We determine, with PBEsol calculations in VASP 6.6.1, the biaxial strain in the (0001) plane that brings the strain normal to the plane of AlIn3P4 (R3m) to 1.24 % within 0.10 %. Calculations are available only at -2, -1, +1 and +2 %.

The first run, at +1 %, gives −0.58 %.

So far the value is too low. The next setting, −2 %, is chosen on the side indicated by the fact that a crystal that is stretched in a plane usually gets thinner across it, and it gives 1.23 %.

The target value 1.24 % is reached within the tolerance, which ends the search.